The question is which pressure brings the mean nearest-neighbour distance of TiNiSn (half-Heusler) to 2.523 Å within 0.002 Å. I calculate this with PBEsol in CP2K. The available settings are 0, 2.5, 5 and 7.5 GPa, and I have no runs between them.

The run at 0 GPa comes first and gives 2.566 Å. Because pressure usually brings the atoms closer together and the current value is too high, the next setting to try is 2.5 GPa. It gives 2.550 Å. A straight line through the last two runs reaches the target at about 6.7 GPa. The nearest available setting is 7.5 GPa, which gives 2.522 Å. It meets the target of 2.523 Å within the tolerance, so I made no further runs.